The task is to find, among 10 crystals that contain titanium, one with a density of 5.632 g/cm³, give or take 0.100 g/cm³. Each candidate is calculated in turn with PBE+D3(BJ) in GPAW.

The following table lists the known mean atomic mass of each candidate:

\begin{tabular}{lrr}
\hline
candidate & structure & mean atomic mass (u) \\
\hline
TiSn2Se2S4 & Cm & 63.50 \\
TiMoTe2S2 & P3m1 & 77.19 \\
TiCdCl2O2 & Pmm2 & 43.86 \\
Ti2I2BrCl3 & Pm & 66.97 \\
Ti2Mo2Se5S3 & P3m1 & 64.89 \\
TiReTeS3 & P3m1 & 76.31 \\
TiSnTeS3 & P3m1 & 65.06 \\
Ti2CO2 & I-4m2 & 27.95 \\
TiVSeS3 & P3m1 & 45.66 \\
TiTaTe4 & P-3m1 & 123.20 \\
\hline
\end{tabular}

For crystals that contain titanium, the mean atomic mass and the density tend to rise together. Earlier results show that a higher mean atomic mass mostly means a higher density. The search follows that hint. First up is Ti2CO2, with a result of 3.710 g/cm³. The result falls short. We turn to a crystal with a higher mean atomic mass: TiSn2Se2S4, at 63.50 u. Its result is 4.730 g/cm³. This is below the target. A candidate with a higher mean atomic mass should help, and TiMoTe2S2 has one, at 77.19 u. Its result is 6.064 g/cm³. The last two results define a straight line. It reaches the target at a mean atomic mass of roughly 72.76 u. TiReTeS3, at 76.31 u, is the nearest candidate left, and it gives 6.475 g/cm³. The result for TiReTeS3 moved away from the target, against the rule of thumb. So the mean atomic mass is not all that counts. The search goes on. With the result too high, the search moves to Ti2Mo2Se5S3, whose mean atomic mass of 64.89 u is lower, and obtains 5.580 g/cm³. That result is close enough to the target of 5.632 g/cm³. The search ends with this crystal.